## Finding the biaxial strain in the (0001) plane at which Ga2InBi3 (P3m1) reaches a target mean nearest-neighbour distance

We want the biaxial strain in the (0001) plane at which Ga2InBi3 (P3m1) has a mean nearest-neighbour distance of 2.7694 Å. A tolerance of 0.0009 Å is allowed. The runs use PBEsol in GPAW. Runs are possible only at -1.6, -0.8, 0, +0.8 and +1.6 %.

At 0 %, the first run gives 2.7648 Å. The value so far is too low. Since stretching a crystal usually moves its atoms apart, the next setting is +1.6 %. It gives 2.7744 Å. Draw a straight line through the last two points. It hits the target near +0.77 %. The next run is at +0.8 % and gives 2.7693 Å. This is within the tolerance. The search ends after three runs.